The question addressed here is at which biaxial strain in the (0001) plane the volume per atom of Ga2TeSe (R3m) comes to 26.95 Å³ within 0.07 Å³. Calculations with r2SCAN+D3(BJ) in GPAW 26.7.0 provide the answer. Runs can be carried out at -3.6, -2.4, -1.2 and 0 %, and at no other setting.

Starting at 0 %, the calculation returns 27.36 Å³. Physical reasoning fixes the next step. The present value is too high, and stretching a crystal usually gives it more volume, so the search continues with −1.2 %, giving 26.92 Å³. The target of 26.95 Å³ is thereby met within the tolerance, and the search ends after two runs.